Goal: find the strain along [010] under uniaxial stress that brings the volume per atom of SiGe5N8 (Pm) to 12.38 Å³, give or take 0.01 Å³. Method: PBE, code: VASP. Only 0, +0.75, +1.5 and +2.25 % are available as settings for a run.

A first calculation at 0 % yields 12.33 Å³. The value so far is too low. Since stretching a crystal usually gives it more volume, the next setting to try is +0.75 %, which gives 12.38 Å³. The result lies within the tolerance, and we stop the search at this point.